**The effective hole mass of crystals that contain silicon: locating a target value**

Which of the 15 crystals that contain silicon has an effective hole mass of 1.935 mₑ? A result within 0.060 mₑ is accepted, and the effective hole mass is obtained for each candidate separately from PBEsol calculations in VASP 6.6.1. For each candidate, the band gap has been calculated previously. These values are collected in the table.

\begin{tabular}{lr}
\hline
candidate & band gap (eV) \\
\hline
Li2CdSiO4 (Pmn2\_1) & 2.861 \\
SiSn3O8 (Pmmm) & 1.067 \\
HfSi2Ge4SnO16 (Cm) & 2.078 \\
Li4SiO4 (Cmcm) & 5.333 \\
ZrSiGe2O6 (Pmm2) & 1.612 \\
SiSnPb2O6 (R-3) & 1.395 \\
Si3Ge3N8 (Imm2) & 2.077 \\
CaAu2SiS4 (I222) & 0.914 \\
Mg2SiGeP4 (I-4) & 1.290 \\
Cs2Ag2SiGeO6 (C2) & 1.544 \\
SiGe3Sn4O16 (Immm) & 1.188 \\
Ti2SiGeO8 (Immm) & 1.142 \\
Cd4SiGeO8 (I-4) & 1.350 \\
TiSi2C3 (I-4m2) & 0.754 \\
Y3AlSi6N8O6 (Cm) & 2.348 \\
\hline
\end{tabular}

For crystals that contain silicon, earlier results indicate that the effective hole mass is mostly larger where the band gap is larger. This trend is used in choosing the next candidate. The first candidate is TiSi2C3, and its effective hole mass is found to be 0.709 mₑ. Since the result falls short of the target, the next candidate should have a larger band gap. Li2CdSiO4 is chosen (2.861 eV), and 1.971 mₑ is obtained. The search is concluded here, as this crystal gives the required value.